Using vdW-DF-cx in SIESTA, we calculate the effective hole mass of 14 crystals that contain cadmium one at a time until one reaches 0.930 mₑ, within 0.030 mₑ. Each candidate has already had its minimum direct gap calculated, and these earlier results are summarised below.

| candidate | minimum direct gap (eV) |
|---|---|
| Mg3Zn2Cd3S8 (C2/m) | 1.1 |
| MgZn2CdO4 (Amm2) | 0.8 |
| MgCdGeSnO6 (R3) | 1.3 |
| Mg2ZnCdO4 (P3m1) | 0.8 |
| Cd4TeSe3 (Cm) | 0.5 |
| ZnCdSeS (R3m) | 1.2 |
| ZnCd3Te2Se2 (Amm2) | 0.5 |
| Mg2Cd3Hg3Se8 (P222) | 0.5 |
| Sc4ZnCdO8 (F-43m) | 3.1 |
| ZnCdAs4 (F222) | 0.8 |
| Mg2ZnCdSe4 (Cm) | 1.5 |
| Mg3Cd2O5 (I4/mmm) | 2.0 |
| Mg2Cd3Te4Se (R3m) | 0.7 |
| Be3CdTe2S2 (R3m) | 1.6 |

For crystals that contain cadmium, earlier results indicate that the minimum direct gap and the effective hole mass mostly rise together, with a larger minimum direct gap going with a larger effective hole mass. We let this guide the search.

For the first candidate, Mg2Cd3Hg3Se8, the calculation gives 0.159 mₑ. The value is too low. A larger minimum direct gap should help, so we take Be3CdTe2S2, whose minimum direct gap is 1.6 eV, and obtain 0.360 mₑ. The result is too low, so we pick Mg3Cd2O5, which has a larger minimum direct gap of 2.0 eV. Its calculation gives 0.705 mₑ. That is too low, so the next candidate should have a larger minimum direct gap: Sc4ZnCdO8, with 3.1 eV, which gives 0.946 mₑ. Sc4ZnCdO8 meets the target of 0.930 mₑ with 0.946 mₑ, after four runs.